The task in this entry is to find the biaxial strain in its plane at which the ionisation energy of BSb (single layer) comes to 4.84 eV, with a tolerance of 0.01 eV. I use HSE06 in the unnamed plane-wave code. The structures used here had been relaxed beforehand with PBE, not with the method of the calculations themselves. Only the settings 0, +1.2, +2.4 and +3.6 % are open to calculation.

A first calculation at 0 % yields 4.72 eV. I began at an extreme setting, and the value came out too low. That leaves the settings on a single side, and of these I take +2.4 % next. The result is 4.85 eV. This is within the tolerance, so I stop here.